Choosing the share of S replaced by Se that gives ZnS (zinc blende) a target band gap

We search for the share of S replaced by Se that gives ZnS (zinc blende) a band gap of 2.696 eV within 0.040 eV. The band gap is calculated with MS2 in GPAW 26.7.0. The geometries used here come from an earlier relaxation with LDA. Only the settings 0, 25, 50, 75 and 100 % are available for calculation.

At 100 %, the first run yields 1.841 eV.

At the starting setting, which lies at one end of the range, the value came out too low. All remaining candidates lie on one side of this setting. Of these, 75 % was run next. Its result is 1.983 eV.

The change was in the right direction but too small. A run further on, at 50 %, gives 2.132 eV.

A larger step in the same direction is needed. The run at 0 % gives 2.712 eV.

This is within the tolerance. The search is complete.

An interpolation between the runs gives about 1.4 % for exactly 2.696 eV.

All runs described above are collected in the following table in chronological order.

```
share replaced (%)  band gap (eV)
100                         1.841
75                          1.983
50                          2.132
0                           2.712
```